Using SevenNet-0 in SevenNet 0.13.0, we look for the biaxial strain in its plane at which the film height of MoO3 (single layer) comes to 6.206 Å, with a tolerance of 0.010 Å. Our runs are limited to the settings -1.2, 0, +1.2 and +2.4 %.

The first run, at 0 %, gives 6.386 Å. Because the result is too high and one run gives no direction, we add a run at +2.4 %, which yields 6.203 Å. The search stops here, with two runs in total, because this value matches 6.206 Å closely enough. If we interpolate between the runs, we find that exactly 6.206 Å lies at about +2.36 %.